# Finding the biaxial strain in the (100) plane that gives ScNbPb2O6 (Amm2) a chosen strain normal to the plane

Using PBE in VASP, we vary the biaxial strain in the (100) plane for ScNbPb2O6 (Amm2) until its strain normal to the plane comes to −1.3 %, within 0.1 %. Keep in mind that runs can be done only at -2, -1, +1 and +2 %.

The first run, at −2 %, gives 1.4 %. Because a crystal that is stretched in a plane usually gets thinner across it, a value that is too high calls for +1 % next. This run gives −0.7 %. A straight line through the two latest results hits the target at about +1.9 %. The closest setting is +2 %, with a result of −1.3 %. At +2 %, the result of −1.3 % meets the target of −1.3 %, after three runs.